Control of the volume per atom of Te (P3_221) by way of the share of Te replaced by Se

For Te (P3_221), the volume per atom is to be brought to 25.1 Å³, within 0.4 Å³, by varying the share of Te replaced by Se. Calculations with PBEsol in GPAW supply the values. Results can be obtained at 0, 16.7, 66.7, 83.3 and 100 %, but not at intermediate settings.

Run one is made at 100 % and gives 23.9 Å³. A value too low at the extreme setting leaves settings on one side only. Of these, 66.7 % comes next. Its result is 26.0 Å³.

The last two runs, joined by a straight line, meet the target near 81 %. Of the available settings, 83.3 % is closest. It gives 25.1 Å³. This meets the tolerance. The search is complete.

The following table summarises each run in turn, from first to last.

| share replaced (%) | volume per atom (Å³) |
|---|---|
| 100 | 23.9 |
| 66.7 | 26.0 |
| 83.3 | 25.1 |